At which biaxial strain in its plane does the film height of HfTiSe2S2 (single layer) come to 2.923 Å, within 0.010 Å? We settle this by calculations with PBE in VASP. Calculations are available only at the following settings: 0, +1.5, +3 and +6 %.

At 0 %, the first run gives 3.028 Å. Starting at the limit of the range, the first run gave too high a value. The remaining settings all lie on one side of it. Of these, +1.5 % comes next. Its run gives 2.978 Å. Drawing a straight line through the two most recent results, the target lies at roughly +3.2 %. At the nearest setting, +3 %, the result is 2.928 Å. This is within the tolerance, so the search ends here after three runs.

For reference, all of the runs discussed so far are collected in the following table in the order in which they were made.

| strain (%) | height (Å) |
|---|---|
| 0 | 3.028 |
| 1.5 | 2.978 |
| 3 | 2.928 |